Among 14 point defects in crystals that contain tin, a crystal with a maximum gap near the Fermi level of 1.705 eV is sought, with a tolerance of 0.080 eV. Each candidate is calculated in turn, using r2SCAN in VASP.

The candidates are listed below together with their change in volume per atom. Each value is taken from earlier calculations.

| candidate | crystal structure | defect | change in volume (%) |
|---|---|---|---|
| Zn2Sn3O8 | P6_3mc | F-doped, cell of 26 atoms | 1.92 |
| SiGe2SnO8 | Imm2 | Sb-doped, cell of 36 atoms | 3.54 |
| Sr3Sn2O7 | Cmcm | Sb-doped, cell of 24 atoms | 1.74 |
| Sn2Pb4Te5Se | P3m1 | Au-doped, cell of 36 atoms | -1.01 |
| SnSeS | I4_1md | Bi-doped, cell of 24 atoms | 1.77 |
| BaSnO3 | cubic perovskite | 25% Au | -0.65 |
| Si4SnC5 | P3m1 | 8.33% Ga | 1.01 |
| Si2Ge3SnN8 | Pm | 12.5% C | 1.81 |
| Sn3N4 | Fd-3m | Sb-doped, cell of 28 atoms | 1.21 |
| ThPtSn | half-Heusler | La-doped, cell of 24 atoms | 0.23 |
| ZrSnSe2S2 | Cc | Al-doped, cell of 24 atoms | -2.81 |
| Mg2SiSnO6 | R3 | In-doped, cell of 40 atoms | 4.73 |
| Si3Sn | R3m | Sb-doped, cell of 28 atoms | -0.39 |
| NaSnP | P6_3mc | Al-doped, cell of 24 atoms | -1.91 |

The choice of candidates rests on earlier results for point defects in crystals that contain tin. In these, the maximum gap near the Fermi level is mostly larger where the change in volume per atom is larger.

The search starts with Sb-doped Sn3N4, which gives 0.406 eV. Since the result is too low, In-doped Mg2SiSnO6 is chosen next for its larger change in volume per atom of 4.73 %. It yields 3.909 eV. A straight line through the last two results puts the target at a change in volume per atom of about 2.52 %. Of the crystals left, F-doped Zn2Sn3O8 comes nearest (1.92 %) and gives 1.654 eV. This crystal is therefore the one that was sought.